Which of 12 crystals that contain hafnium has a maximum atomic spin moment of 0.798 μB, within 0.020 μB? The maximum atomic spin moment is calculated with PBE+D3(BJ) in GPAW 26.7.0, one candidate at a time. The density of states near the Fermi level of each candidate is known from earlier calculations and is listed below.

```
candidate,structure,DOS within 0.2 eV of the Fermi level (states/eV per atom)
HfTaVSe6,R3,0.464
HfVTe4,P2/m,0.492
HfVSe4,C2/m,0.483
HfVS4,P2/m,0.461
ZrHfVTe6,P3m1,0.487
HfVSe3S,P3m1,0.311
ZrHfVTe6,Cm,0.586
HfVS4,P-6m2,0.304
HfNbVS6,P3m1,0.386
Hf2VTe3Se3,P3m1,0.434
HfVSnTe6,P3m1,0.589
HfTiVTe6,P3m1,0.517
```

The choice of candidates follows a trend seen in earlier results for crystals that contain hafnium, where a higher density of states near the Fermi level mostly goes with a larger maximum atomic spin moment.

For HfNbVS6, the first candidate, the maximum atomic spin moment comes out as 1.052 μB. With the result too high, the search turns to a lower density of states near the Fermi level. HfVS4 (P-6m2), with 0.304 states/eV per atom, gives 0.800 μB. This lies inside the tolerance, which identifies this crystal as the one sought.